This search looks for the strain along the line at right angles to a shortest lattice vector under uniaxial stress at which the minimum direct gap of Pb2SeS (single layer) equals 1.359 eV, to within 0.008 eV. All runs are done with PBE in VASP. The search is limited to the settings -2, -1, 0, +1 and +2 %, since runs are possible there and nowhere else.

The first run, at +1 %, gives 1.476 eV. This is above the target, and one run cannot tell which way to move. A second run at +2 % gives 1.516 eV. By a linear estimate from the last two runs, the target lies at about -1.9 %. The next run uses the nearest setting, -2 %, and gives 1.356 eV. This result is close enough to the target, so no further run is needed.